Finding the pressure that gives Na2Te (antifluorite) the wanted lattice parameter a

Question: which pressure brings the lattice parameter a of Na2Te (antifluorite) to 6.80 Å, within 0.02 Å? We use LDA calculations in SIESTA 5.4.2 to find out. Only the settings 0, 1.5, 3, 4.5 and 6 GPa can be used for the runs.

Run 1 is at 1.5 GPa. We get 6.99 Å.

The current value is too high. Because pressure usually shortens the lattice parameters, the next setting is 4.5 GPa. This run gives 6.80 Å.

We are close enough to 6.80 Å now, so we stop. In total we made two runs.